The question is which biaxial strain in the (001) plane brings the in-plane stress of BaNi2As2 (C2/m) to 0.972 GPa, within 0.200 GPa. Calculations with PBEsol in VASP 6.6.1 answer it. Runs are possible only at -1.6, -0.8, +0.8 and +1.6 %.

Run one is at -1.6 %. It gives -2.312 GPa. So far the result is too low. Since more stretching needs more tensile stress, the next setting is +0.8 %. It gave 1.071 GPa. This is close enough to 0.972 GPa. The search is complete.